We calculate the mean nearest-neighbour distance of LaAlAu3Si (P2/m) with PBEsol in VASP at several values of the strain along [100] under uniaxial stress, and stop when it reaches 2.721 Å within 0.003 Å. At present the workflow accepts just the settings -4.5, -3, -1.5 and 0 %.

At 0 %, the first calculation yields 2.746 Å. The last run leaves the value too high. It is known that stretching a crystal usually moves its atoms apart. Accordingly, the next run takes -1.5 %, giving 2.741 Å. The change goes the right way but does not reach the target yet. A run further on, at -3 %, gives 2.728 Å. Drawing a straight line through the last two results, we expect the target at about -3.8 %. The closest setting we can use is -4.5 %, which gives 2.712 Å. The search ends without a match. Settings -4.5 % and -3 % are neighbours and enclose 2.721 Å, yet both miss the tolerance. Of the two, -3 % gives the closer value, 2.728 Å, and a linear estimate places the target near -3.7 %.